It is asked at which pressure the lattice parameter a of TiSi2 (Fddd) reaches 4.718 Å, within 0.003 Å. The question is answered by calculations with r2SCAN in the unnamed plane-wave code. The settings open to calculation are restricted to 0, 2, 4 and 6 GPa.

At 2 GPa, the first run yields 4.757 Å. The value obtained so far is too high. Since pressure usually shortens the lattice parameters, the next run is made at 4 GPa, which gives 4.736 Å. If the last two runs are joined by a straight line, the target is reached at about 5.7 GPa. The nearest setting that can be used is 6 GPa, where the value is 4.717 Å. This value lies within the tolerance of the target, so the search is concluded after three runs.